At which biaxial strain in the (100) plane does the volume per atom of Sn2TeSe (P4/mmm) reach 30.012 Å³, within 0.040 Å³? Runs with r2SCAN in GPAW answer this. Only the settings 0, +0.75, +1.5 and +2.25 % are available for calculation, and no values in between can be run.

The search begins at +1.5 %, with a result of 30.311 Å³. It is known that stretching a crystal usually gives it more volume. Because the current value is too high, the next run used 0 % and obtained 29.726 Å³. The last two runs, joined by a straight line, point to about +0.73 %. At +0.75 %, the nearest available setting, the result is 30.023 Å³. That result is within the tolerance, and the search stops after three runs.